Which biaxial strain in the (100) plane gives the wanted volume per atom for TiNbN2 (P4/mmm)

For TiNbN2 (P4/mmm), I need the biaxial strain in the (100) plane that brings the volume per atom to 9.806 Å³, within 0.030 Å³. The runs use PBEsol in GPAW 26.7.0. I have no settings other than -2, -1, 0, +1 and +2 % to work with.

First run, at +1 %: 10.064 Å³. The value so far is too high. Since stretching a crystal usually gives it more volume, I moved to −1 %, which gave 9.808 Å³. This is close enough to 9.806 Å³. The search ends after two runs.